Finding the strain along [001] under uniaxial stress that gives Co3Ni5Si8 (Pm) a chosen transverse strain

For Co3Ni5Si8 (Pm), the question is which strain along [001] under uniaxial stress gives a transverse strain of −0.909 %, with a tolerance of 0.090 %. The runs use SevenNet-l3i5 in SevenNet 0.13.0. Calculations are available only at -2, -1, +1 and +2 %.

At −2 %, the first calculation gives 0.897 %. So far the value is too high. It is known that a crystal that is stretched in one direction usually shrinks across it, and this points to −1 % as the next setting. The calculation there gives 0.439 %. On a straight line through the last two runs, the target falls at roughly +1.9 %. The next run is therefore at +2 %, which gives −0.850 %. That is close enough to the target of −0.909 %, and the search stops here.

All the runs described above are collected in the following table, in the order they were carried out.

```
strain (%)  transverse strain (%)
−2                          0.897
−1                          0.439
2                          −0.850
```